Finding the biaxial strain in the (0001) plane that gives SiSn (P-6m2) a target volume per atom

Goal: the biaxial strain in the (0001) plane at which SiSn (P-6m2) has a volume per atom of 26.040 Å³, within 0.050 Å³. Calculations with r2SCAN in GPAW. Runs are possible only at -2.4, -1.6, -0.8 and 0 %.

The first setting, 0 %, gives 27.085 Å³. Because stretching a crystal usually gives it more volume and the current value is too high, -1.6 % is tried next. It gives 26.363 Å³.

The last two points, joined by a straight line, give about -2.32 %. Closest available is -2.4 %, giving 26.011 Å³. Done: -2.4 % gives 26.011 Å³, close enough to 26.040 Å³, in three runs.